## Matching a wanted bulk modulus within crystals of space group R3m that contain arsenic

Which of 14 crystals of space group R3m that contain arsenic has a bulk modulus of 51 GPa, within 1 GPa? The bulk modulus is calculated for one candidate at a time with PET-OMAD-S in UPET 0.3.1.

The candidates and their mean nearest-neighbour distances, as found in earlier calculations, are these:

```
candidate	mean nearest-neighbour distance (Å)
Al3GaSbAs3	2.49
Al4SbAs2P	2.45
Ga7SbAs5P	2.44
Ga4BAs5	2.33
In5As4P	2.61
Ga5Sb4As	2.58
Ga5SbAsP3	2.39
Ga2In3As3P2	2.49
Al5SbAsP3	2.41
Ga2In5As6N	2.47
GaIn4SbAs4	2.60
In2SbAs	2.69
VWAsC	2.21
Ga2In3Sb4As	2.66
```

Previous work on crystals of space group R3m that contain arsenic shows that their mean nearest-neighbour distances and bulk moduli mostly move in opposite directions, which guides the selection.

Starting with Ga4BAs5, we obtain a bulk modulus of 73 GPa. Since the value exceeds the target, Al5SbAsP3 follows, with a larger mean nearest-neighbour distance of 2.41 Å. It yields 71 GPa. The result is above the target. We turn to Ga2In5As6N, whose mean nearest-neighbour distance is larger at 2.47 Å, and obtain 60 GPa. To lower the result, we choose Al3GaSbAs3, whose mean nearest-neighbour distance of 2.49 Å is larger. The calculation gives 61 GPa. The result for Al3GaSbAs3 moved away from the target, against the rule of thumb. So the mean nearest-neighbour distance is not all that counts, and the search continues. To lower the result, we choose Ga5Sb4As, whose mean nearest-neighbour distance of 2.58 Å is larger. The calculation gives 51 GPa. Its value matches the target of 51 GPa within the tolerance, so this is the crystal the search looked for.